The target is an estimated Vickers hardness of 4.54 GPa, within 0.10 GPa, among 12 crystals that contain aluminium. Calculations with PET-OMat-S in UPET 0.3.1 were done for one candidate at a time. The mean nearest-neighbour distance of each candidate is already known from earlier calculations and is listed in the table below.

```
candidate     structure  mean nearest-neighbour distance (Å)
AlGa3SbAs3          R3m                                 2.52
Al3GaSb4          P-43m                                 2.70
AlIn2Sb3           Imm2                                 2.76
AlGa2In2As4P         Cm                                 2.49
GaAlAs2          Pmn2_1                                 2.48
Al2AsP              R3m                                 2.41
AlIn7P8           P-42m                                 2.52
Al4SbAs3           P3m1                                 2.51
Al4SbAsP2           I-4                                 2.44
AlB4P5               Cm                                 2.01
AlGaIn2As4         Pmm2                                 2.56
Al5GaAs3N3         P3m1                                 2.10
```

Earlier results for crystals that contain aluminium show that those with a larger mean nearest-neighbour distance mostly have a lower estimated Vickers hardness, and this was used to guide the choice of candidates.

1. The search started with AlIn2Sb3, giving an estimated Vickers hardness of 3.05 GPa.
2. The value is below the target, so the next candidate has a smaller mean nearest-neighbour distance. This is Al3GaSb4 (2.70 Å), which gives 4.38 GPa.
3. As this is too low, a crystal with a smaller mean nearest-neighbour distance was needed, and AlGaIn2As4, at 2.56 Å, gives 4.54 GPa.

This is within the tolerance, so this crystal is the one that was being looked for.